We ask at which biaxial strain in the (100) plane the mean nearest-neighbour distance of Ta3Mo2C5 (Immm) reaches 2.2169 Å, within 0.0010 Å. We answer this with PBE calculations in the unnamed plane-wave code. Calculations are available only at -1, 0, +1 and +2 %.

We begin with 0 %, which gives 2.2113 Å. The current result is too low. It is known that stretching a crystal usually moves its atoms apart. This points to +1 %, which yields 2.2163 Å. This agrees with the target within the tolerance, and the search ends.